### Setting the volume per atom of Mn2P2Se3S3 (R3) with the biaxial strain in the (0001) plane: a worked example

Which biaxial strain in the (0001) plane gives Mn2P2Se3S3 (R3) a volume per atom of 21.215 Å³? We accept any result within 0.020 Å³. To find out, we run rev-vdW-DF2 calculations in VASP. Keep in mind that only a few settings are available. They are -0.5, 0, +0.5 and +1 %.

Let us start with 0 %. The result is 21.363 Å³.

The current value is too high. Here the physics helps, since stretching a crystal usually gives it more volume. The next setting is therefore -0.5 %. It gives 21.205 Å³.

This value lies within the tolerance. The search ends after two runs.